Goal: find the pressure at which the mean nearest-neighbour distance of Ge4Se3S (Pm) reaches 2.5308 Å, within 0.0020 Å. We run rev-vdW-DF2 calculations in VASP. The setup allows runs at 0, 2, 4, 6 and 8 GPa and at no other settings.

First run at 0 GPa: 2.5411 Å. We know that pressure usually brings the atoms closer together. With the value too high, the next setting is 4 GPa, and it returns 2.5223 Å.

The linear estimate from the last two runs points to 2.2 GPa. We run at 2 GPa, the closest setting we have, and get 2.5314 Å. This is within the tolerance, so the search stops here.